Which of these 9 crystals that contain gallium has a formation energy of -0.245 eV/atom, within 0.020 eV/atom? The formation energy is calculated for one candidate at a time with PBE in VASP.

For guidance, here is the known mean atomic mass of each candidate.

| candidate | mean atomic mass (u) |
|---|---|
| Al3GaSe6 (R3) | 62.45 |
| Ga6Sb3As2P (P3m1) | 80.37 |
| Al2Ga4Sb3P3 (P-4m2) | 65.92 |
| GaIn4Sb5 (I-4m2) | 113.78 |
| Ga3In3AsP5 (P3m1) | 65.29 |
| MgGaInO4 (Imma) | 38.98 |
| V2MnGa2Co3 (Pn-3m) | 59.13 |
| Ga4P3N (R3m) | 48.23 |
| NbGaGeC (R3m) | 61.82 |

Among crystals that contain gallium, a higher mean atomic mass has mostly gone with a higher formation energy in earlier results. That guides the choice here. The first candidate is MgGaInO4. Its formation energy comes out at -1.980 eV/atom. That is below the target. A crystal with a higher mean atomic mass should help, so GaIn4Sb5 (113.78 u) is next, giving -0.120 eV/atom. Since the result is too high, we turn to Ga6Sb3As2P, which has a lower mean atomic mass (80.37 u). It gives -0.218 eV/atom. The linear estimate is a mean atomic mass of about 71.17 u. Al2Ga4Sb3P3, whose mean atomic mass is 65.92 u, comes nearest and gives -0.250 eV/atom. That matches -0.245 eV/atom within the tolerance, so this is our crystal.